We search 14 crystals that contain aluminium for an elastic constant C33 of 101 GPa, within 10 GPa, running r2SCAN in VASP for one candidate at a time.

From earlier calculations, the volume per atom of each candidate is already known:

| candidate | structure | volume per atom (Å³) |
|---|---|---|
| Al3As2N | I-4m2 | 17.714 |
| Al3P2N | P3m1 | 16.845 |
| ScAl2N3 | I-4m2 | 11.700 |
| AlGa2N3 | P-3m1 | 9.026 |
| AlInAs2 | P3m1 | 25.545 |
| AlGa2Sb3 | I-4m2 | 29.137 |
| Al4Bi2SbAs | P-42m | 28.920 |
| Cr2Al | I4/mmm | 12.282 |
| TiNbAl2 | P4/mmm | 16.338 |
| SrAlGeH | P3m1 | 19.420 |
| TaAl3 | I4/mmm | 15.621 |
| Al3AsP2 | I-4m2 | 21.246 |
| AlInAs2 | I-42d | 25.431 |
| AlB2 | P6/mmm | 8.431 |

Earlier results for crystals that contain aluminium point to a trend. A larger volume per atom mostly comes with a lower elastic constant C33, so we pick candidates accordingly.

1. We start with Al3P2N. Its elastic constant C33 comes out as 253 GPa.
2. The value is above the target. A larger volume per atom is therefore sought, and AlInAs2 (I-42d) (25.431 Å³) is calculated next, giving 99 GPa.

That matches the target within the tolerance. This crystal is the one we were looking for.